## Finding the thickness of a film with (11-20) faces that gives Si2Ge5C (P3m1) a chosen mean nearest-neighbour distance

For Si2Ge5C (P3m1), a mean nearest-neighbour distance of 2.2061 Å is targeted, with a tolerance of 0.0007 Å. The thickness of a film with (11-20) faces is varied, and each setting is calculated with PET-OMAD-S in UPET. Each calculation must use one of the settings 3.8, 5.6, 7.5 and 9.4 Å. Settings outside this list are not available.

Starting at 9.4 Å, the calculation returns 2.2096 Å. The first run was made at an extreme setting. Its result was too high. This left only the settings on one side as candidates. The next choice was 7.5 Å, which gave 2.2079 Å. A larger step in the same direction is needed. The run at 5.6 Å gives 2.2061 Å. This result lies within the tolerance, so the search ends here.